The question here: at what biaxial strain in the (001) plane does the volume per atom of AlGaO3 (Cm) reach 10.30 Å³, within 0.03 Å³? We answer it with PBEsol calculations in VASP. Keep in mind that the runs are limited to -2, -1, 0, +1 and +2 %.

At -1 %, the first result is 9.87 Å³. The current value is too low. From physics, stretching a crystal usually gives it more volume, so the search moves on to 0 %. The result is 10.00 Å³. Drawing a straight line through the last two results, we expect the target at about +2.3 %. At +2 %, the nearest setting we can use, the result is 10.29 Å³. That meets the target, so we stop after three runs.